The question for this part of the work was at what share of Ti replaced by Ag the maximum zone-centre vibration frequency of Ti (hcp) comes to 213.9 cm⁻¹, within 6.0 cm⁻¹. We answered it with EAM calculations in LAMMPS 22 Jul 2025. The set of settings we were able to run comprises 0, 25, 62.5, 75 and 100 % and nothing else.

Our starting point was 0 %, where the calculation gave 288.4 cm⁻¹.

Since the first result was too high and had come from a setting at the edge of the range, every remaining candidate lay on a single side of it. The search moved to 62.5 %, and this run gave 249.2 cm⁻¹.

Because the last step was too short, we took the next one further in the same direction, to 75 %, and obtained 218.0 cm⁻¹.

That is close enough to the target of 213.9 cm⁻¹, and no further runs were needed.